We look for a crystal among 8 crystals of space group P2/m with a minimum direct gap of 5.67 eV. A deviation of up to 0.20 eV is accepted. Each candidate is calculated separately with GPAW 26.7.0 at the PBE0@PBE level. The geometries come from an earlier relaxation with PBEsol.

For all candidates, the mean atomic mass is known in advance:

| candidate | mean atomic mass (u) |
|---|---|
| Si3GeO8 | 23.74 |
| HfSi3O8 | 32.56 |
| Pb2SeS | 131.36 |
| GaInB2N4 | 32.77 |
| InAlN2 | 42.45 |
| Si3Ge | 39.22 |
| Y2GaInN4 | 52.30 |
| Si3SnO8 | 27.58 |

The choice is guided by earlier results for crystals of space group P2/m. They show that a higher mean atomic mass mostly comes with a smaller minimum direct gap.

The first candidate is GaInB2N4. Its minimum direct gap comes out as 4.15 eV. Too low. We move to a lower mean atomic mass and try Si3GeO8 (23.74 u). The result is 6.67 eV. A linear estimate from the last two points suggests a mean atomic mass near 27.32 u. The closest remaining crystal is Si3SnO8, at 27.58 u. The result is 5.73 eV. This crystal meets the target of 5.67 eV within the tolerance. We stop here, after three runs.